The task is to find which of 13 crystals that contain lithium has a maximum zone-centre phonon frequency without LO shift of 668.40 cm⁻¹, to within 20.00 cm⁻¹. We work through the candidates one by one. The calculations use SevenNet-l3i5 in SevenNet. Below is the volume per atom of each candidate. These numbers are from earlier calculations.

| candidate | volume per atom (Å³) |
|---|---|
| Na2LiNbO4 (P-6m2) | 13.262 |
| LiRh (WC type) | 13.576 |
| LiScCu2O4 (P4/mmm) | 10.387 |
| LiNiClO6 (P312) | 10.373 |
| BaLiScTeO6 (F-43m) | 12.597 |
| Li2Al3AgO6 (C2/m) | 9.505 |
| LiZr2AlO6 (Pmm2) | 13.326 |
| LiZr4CuS8 (F-43m) | 20.871 |
| LiCuO (Cmme) | 12.705 |
| Li2GaIr (F-43m) | 13.527 |
| Li4CuAgSb2 (R3m) | 17.205 |
| NaLiTa2O6 (R32) | 11.626 |
| LiInSe (P4/mmm) | 26.294 |

Earlier results for crystals that contain lithium show a trend. Those with a larger volume per atom mostly have a lower maximum zone-centre phonon frequency without LO shift. I used this to choose the next candidate. The first candidate is Li4CuAgSb2. Its maximum zone-centre phonon frequency without LO shift comes out as 330.39 cm⁻¹. That value is too low. We move to a smaller volume per atom and take Li2Al3AgO6, whose volume per atom is 9.505 Å³. The result is 679.15 cm⁻¹. It meets the target within the tolerance. The search needed two runs to find this crystal.